### Tuning the biaxial strain in the (110) plane to reach a chosen strain normal to the plane for SrF2 (fluorite)

Using PBEsol in VASP 6.6.1, we searched for the biaxial strain in the (110) plane at which the strain normal to the plane of SrF2 (fluorite) equalled -1.751 % within 0.200 %. Only -2, -1, +1 and +2 % were open to calculation, so the answer had to be chosen from among these values.

A first run was made at -2 %. It gave 1.763 %. The result so far was too high. Since a crystal that is stretched in a plane usually gets thinner across it, the next run used -1 %, which gave 0.874 %.

A straight line through the last two runs reached the target at about +2.0 %. The nearest available setting was +2 %, which gave -1.675 %. With the result inside the tolerance around the target of -1.751 %, the search finished after three runs.